## Finding the strain along [010] under uniaxial stress at which BC2N (Pmm2) reaches a target volume per atom

The volume per atom of BC2N (Pmm2) depends on the strain along [010] under uniaxial stress. Runs with PBE in VASP are used to find where it comes to 6.08 Å³, within 0.01 Å³. Runs can only be done at 0, +1.5, +3 and +4.5 %. Nothing in between is available.

Starting at 0 %, the calculation returns 5.93 Å³.

The value so far is too low. Since stretching a crystal usually gives it more volume, the next run moves to +1.5 %, which gives 6.01 Å³.

A straight line through the two latest runs crosses the target at about +2.8 %. The run at +3 %, nearest to this, gives 6.09 Å³.

The target of 6.08 Å³ is met within the tolerance, and the search finishes after three runs.